**Mean nearest-neighbour distance of Zn3CdTe2Se2 (Pm) and the pressure required for a given value**

The task is to find the pressure at which Zn3CdTe2Se2 (Pm) has a mean nearest-neighbour distance of 2.4791 Å, to within 0.0009 Å. The answer is sought through LDA calculations in CP2K. Only the settings 0, 0.5, 1 and 1.5 GPa may be used for the runs.

The initial run is made at 1 GPa and gives 2.4856 Å.

It is known that pressure usually brings the atoms closer together. With the current value too high, the appropriate next setting is therefore 1.5 GPa, giving 2.4795 Å.

That result lies within the tolerance, and the search is complete.